Matching a chosen band gap among crystals of space group P1: a worked exercise

Exercise: search 14 crystals of space group P1 for a band gap of 1.108 eV. The tolerance is 0.200 eV. We calculate one candidate at a time with r2SCAN in the unnamed code. Earlier calculations give the mean nearest-neighbour distance of each candidate. The table below lists these values.

| candidate | mean nearest-neighbour distance (Å) |
|---|---|
| TiSiSnO6 | 1.71 |
| AlInCu2SeS3 | 2.32 |
| LaYSiGeO7 | 1.79 |
| Cd2SiGeAsP3 | 2.36 |
| MgZnSn6O8 | 2.09 |
| Ga2CuAgTeSe3 | 2.47 |
| Nb4As3P | 2.58 |
| CdCu2SnTe4 | 2.63 |
| Y5In3O12 | 2.18 |
| CsK3Tl4O4 | 2.47 |
| Al8AgAu4Pt3 | 2.53 |
| Al2GaSbAsP | 2.43 |
| Al2In4SbAs3P2 | 2.49 |
| Cd2SiGeAs3P | 2.39 |

Among crystals of space group P1, a larger mean nearest-neighbour distance mostly goes with a smaller band gap. This is known from earlier results. It helps us choose the next candidate.

We start with TiSiSnO6. The calculation gives 4.067 eV.

The last result lies above the target. We pick AlInCu2SeS3, since its mean nearest-neighbour distance of 2.32 Å is larger. Its result is 1.029 eV.

The result agrees with the target 1.108 eV within the tolerance. The search ends with this crystal after two runs.